Which strain along [100] under uniaxial stress gives CoPtSi2 (Pmc2_1) the desired density

For CoPtSi2 (Pmc2_1), we search for the strain along [100] under uniaxial stress that gives a density of 9.63 g/cm³ within 0.01 g/cm³. The runs use PBE in VASP. Calculations are available only at -2.4, -1.2, 0, +1.2 and +2.4 %.

We start at 0 %. This gives 9.57 g/cm³. Because stretching a crystal usually lowers its density, a result that is too low points to -1.2 %. That setting gives 9.60 g/cm³.

The last two runs suggest, by a straight line, about -2.4 %. The closest setting we can use is -2.4 %. It yields 9.63 g/cm³. This is within the tolerance of the target, so the search stops.